This search concerns AlGa2InP4 (Amm2). We want the share of Ga replaced by B at which its formation energy is -0.24 eV/atom, within 0.02 eV/atom. All runs use r2SCAN in VASP. Only the settings 0, 25, 50, 75 and 100 % can be used for the runs.

At 50 %, the first run gives -0.32 eV/atom. Too low. With only one run, the direction is unknown. So we try 75 % next and get -0.23 eV/atom. This lies within the tolerance. The search took two runs.